This brief looks among 11 crystals of 5 elements for one with a Debye temperature of 174 K, with a tolerance of 20 K. Runs use PBEsol in VASP, one candidate at a time.

Known volumes per atom from earlier calculations, one per candidate:

\begin{tabular}{lrr}
\hline
candidate & structure & volume per atom (Å³) \\
\hline
Mg3ZnSiGeO8 & P3m1 & 10.739 \\
Na2ZnSnSe3S & Cm & 24.805 \\
Zn3Be3Te2Se3S & P31m & 20.804 \\
ScTaSiGeO8 & I-4m2 & 10.806 \\
RbKAlAgF6 & F-43m & 14.899 \\
CsRbKCrF6 & F-43m & 17.439 \\
Y2Ti4AgAuO12 & Pm & 11.523 \\
YScTaNbO8 & P2 & 11.975 \\
LaTiAlPbO6 & F-43m & 11.376 \\
Cs2InAgBr2Cl4 & I4/mmm & 29.498 \\
Y3BiSeSO4 & Amm2 & 16.961 \\
\hline
\end{tabular}

Among crystals of 5 elements, a larger volume per atom has mostly gone with a lower Debye temperature in earlier results. This guides which candidate I try next.

I start with YScTaNbO8, which gives 362 K.

Too high. I pick Zn3Be3Te2Se3S, with a larger volume per atom of 20.804 Å³, and get 317 K.

Above the target, so the next candidate should have a larger volume per atom. Na2ZnSnSe3S, at 24.805 Å³, gives 186 K.

The result is close enough to 174 K. I take this crystal as the answer.